**Crystals that contain fluorine: matching a target mean nearest-neighbour distance**

Target: a mean nearest-neighbour distance of 2.6904 Å, within 0.0200 Å. The candidates are 11 crystals that contain fluorine. Their mean nearest-neighbour distance is calculated one by one with PET-MAD-S 1.6+D3(BJ) in UPET 0.3.1.

Known values of the mean atomic mass for the candidates are these.

| candidate | structure | mean atomic mass (u) |
|---|---|---|
| ScAl2F9 | P4/mmm | 22.5 |
| Ba3SrF8 | Pm-3m | 54.3 |
| Cs2SiF6 | Fm-3m | 45.3 |
| Ca3MgF8 | Immm | 24.7 |
| SrCa2F6 | Immm | 31.3 |
| Li2MgCdF6 | P4/mmm | 26.5 |
| ZrGaP2F | P-6m2 | 48.4 |
| KAl2AgF8 | Cmmm | 29.4 |
| BiF3 | Fm-3m | 66.5 |
| BaZnSbF | P4/nmm | 85.9 |
| LiBrF | I4/mmm | 35.3 |

The candidates are crystals that contain fluorine. For such crystals that contain fluorine, earlier results link a higher mean atomic mass with a larger mean nearest-neighbour distance in most cases. The choice relies on this link.

1. A first calculation for Li2MgCdF6 gives 2.1207 Å.
2. The value falls short. A higher mean atomic mass should help. BiF3 has 66.5 u and gives 2.4642 Å.
3. The result is below the target. So a crystal with a higher mean atomic mass comes next: BaZnSbF, at 85.9 u. It yields 2.6865 Å.

It matches the target of 2.6904 Å. The search stops after three runs.